The question here is which pressure brings the lattice parameter c of Si5Ge6Pb (P3m1) to 19.8568 Å, with a tolerance of 0.0060 Å. The runs were done with r2SCAN in GPAW. We can run the calculations at 0, 0.5, 1 and 1.5 GPa, and at no other settings.

The first run, at 0 GPa, gives 19.9758 Å. The current result is too high. We know that pressure usually shortens the lattice parameters, so we move to 0.5 GPa, and the value there is 19.9337 Å. A straight line through the two latest results hits the target at about 1.41 GPa. The closest setting is 1.5 GPa, with a result of 19.8544 Å. This result is close enough to 19.8568 Å, so we stop here.